Search among crystals that contain iron for a given Fermi velocity

Question: which of the 9 crystals that contain iron has a Fermi velocity of 1.83 ×10⁵ m/s, within 0.04 ×10⁵ m/s? The Fermi velocity is calculated with optB88-vdW in SIESTA, one candidate at a time. The crystal structures were relaxed beforehand with PBEsol.

Known in advance, the mean atomic mass of every candidate:

```
candidate  structure  mean atomic mass (u)
FeCoPt2       P4/mmm                   126
MnFeNiPd        P4mm                    69
FeNi         WC type                    57
FeNiPt2         Pmmm                   126
FeCoPd2         P2/m                    82
CdFeSO           R3m                    54
FeCoNi          P3m1                    58
AlFe3          Fm-3m                    49
Fe2NiPt         Pmmm                    91
```

Trend for crystals that contain iron from earlier results: higher mean atomic mass, mostly higher Fermi velocity. The candidates are chosen accordingly.

Starting with FeCoNi, the Fermi velocity comes out as 2.44 ×10⁵ m/s. Too high. Next candidate, lower in mean atomic mass: CdFeSO (54 u), with 1.84 ×10⁵ m/s. The result matches the target 1.83 ×10⁵ m/s, so this is the crystal looked for. The search stops after two runs.